### Effect of number of layers on the electron affinity of MoSe2 (P6_3/mmc)

The question is at which number of layers the electron affinity of MoSe2 (P6_3/mmc) reaches 3.338 eV, within 0.020 eV. We answer it with HSE06@PBE calculations in GPAW 26.7.0. The structures used here were first relaxed with PBE+D3(BJ). The tabulated values were then calculated on those fixed structures. Only the settings 1, 2, 3 and 5 layers can be used here, so any value in between has to be judged from these runs.

Starting at 2 layers, we obtain 3.614 eV. The value is above the target. With only one point we cannot tell the direction, so we try 5 layers, which gives 3.789 eV. That moved away from the target. We switch to the other side and run at 1 layer, which gives 3.338 eV. That meets the target within the tolerance, which ends the search after three runs.